Which of 10 crystals that contain mercury has a density of 8.712 g/cm³, to within 0.100 g/cm³? To answer this, the density is calculated for one candidate at a time, with PET-MAD-S 1.6 in UPET. The candidates, with their known mean atomic mass, are listed in the following table.

```
candidate           mean atomic mass (u)
Hg2AsF (R3m)                         124
HgPbSe2 (P4/mmm)                     141
Zn5HgTe4Se2 (P3m1)                   100
Zn3Cd4HgSe8 (Cm)                      92
SrLa4HgSe8 (I-4)                     105
Zn2HgTe2Se (Imm2)                    111
MgCdHgTe3 (Imm2)                     120
BeHg2 (Amm2)                         137
HgPbS2 (R-3m)                        118
HgZnTe2 (P3m1)                       130
```

For crystals that contain mercury, previous results indicate that the density is mostly higher where the mean atomic mass is higher. The search makes use of this when choosing the next crystal.

The first candidate is Zn2HgTe2Se, whose density comes out as 6.407 g/cm³.

That is too low, so the next candidate is a crystal with a higher mean atomic mass: HgZnTe2, whose mean atomic mass is 130 u. It gives 6.778 g/cm³.

As the result lies below the target, the next choice is HgPbSe2, with a higher mean atomic mass of 141 u. It gives 8.762 g/cm³.

Since this agrees with 8.712 g/cm³, the crystal sought has been found, after three runs.